**Selecting a crystal from crystals that contain vanadium by its formation energy**

Here 14 crystals that contain vanadium are screened for a formation energy of -1.3148 eV/atom, within 0.0600 eV/atom. The formation energy of each candidate is computed separately with PBEsol in VASP. Earlier calculations provide the mean nearest-neighbour distance of the candidates. The following table summarises them.

| candidate | mean nearest-neighbour distance (Å) |
|---|---|
| TiV3N4 (Pm-3m) | 2.05 |
| VCrO3 (R3c) | 1.96 |
| VAg2PbO4 (P-6m2) | 2.08 |
| ZrTaVSi6 (P2) | 2.54 |
| TiVB2 (Amm2) | 2.03 |
| NbVSiN (R3m) | 2.18 |
| Ta3VS10 (Amm2) | 2.23 |
| VGaS2 (R-3m) | 2.40 |
| Ti2V (P-6m2) | 2.60 |
| HfTaVN3 (P-6) | 2.09 |
| VAuSeO (Pmm2) | 2.14 |
| TiTaVN3 (Imm2) | 2.09 |
| Ta3Nb3V2N8 (P3m1) | 2.17 |
| Ba3VMnO8 (R3m) | 1.92 |

Within crystals that contain vanadium, earlier results show a trend. Those whose mean nearest-neighbour distance is larger mostly have a formation energy that is higher. This trend guides which candidate is taken next. The first candidate is Ti2V. Its formation energy comes out as 0.0896 eV/atom. Since the result is too high, NbVSiN is chosen next for its smaller mean nearest-neighbour distance of 2.18 Å. It yields -0.7909 eV/atom. Line through the last two results: mean nearest-neighbour distance ≈ 1.93 Å. Nearest candidate left is Ba3VMnO8 at 1.92 Å. It gives -2.6640 eV/atom. A result that is too low calls for a larger mean nearest-neighbour distance. The candidate Ta3Nb3V2N8 has 2.17 Å. It yields -1.3349 eV/atom. The target was -1.3148 eV/atom, and this result lies within the tolerance. This crystal is therefore the one that was sought.